The aim is to identify, among 13 crystals of space group C2, a crystal with a minimum direct gap within 0.10 eV of 2.87 eV. The minimum direct gap is obtained with r2SCAN in VASP 6.6.1 for a single candidate at a time.

Previous calculations have established the mean nearest-neighbour distance of all candidates. The values are collected in the table that follows.

| candidate | mean nearest-neighbour distance (Å) |
|---|---|
| Si3SnO8 | 1.644 |
| Zn4SiSn3P8 | 2.358 |
| Al3GaCd2S8 | 2.299 |
| KInP2S7 | 2.202 |
| Cs2GePbO4 | 2.163 |
| Sn4Se7S | 2.515 |
| K2TaNbO6 | 2.101 |
| SiS2 | 2.130 |
| HfSnTe2Se2 | 2.600 |
| TiSi2O6 | 1.640 |
| TiSn2O6 | 1.920 |
| Lu3Y3Ta2O14 | 2.085 |
| TiGe2O6 | 1.765 |

Within crystals of space group C2, earlier calculations show that a smaller minimum direct gap mostly accompanies a larger mean nearest-neighbour distance. Candidates are chosen with this in mind.

The first candidate is Sn4Se7S, for which the minimum direct gap comes out as 1.75 eV. Since the value is too low, KInP2S7 is calculated next, its mean nearest-neighbour distance (2.202 Å) being smaller. The result is 2.54 eV. A straight line through the preceding two results points to a mean nearest-neighbour distance of about 2.071 Å. The candidate nearest this value is Lu3Y3Ta2O14 (2.085 Å), for which 4.11 eV is obtained. Drawing a straight line through the last two points, one expects the target at a mean nearest-neighbour distance of roughly 2.177 Å. Cs2GePbO4, with 2.163 Å, lies nearest to this and yields 2.92 eV. This value agrees with the target of 2.87 eV within the tolerance, so this crystal is the one sought.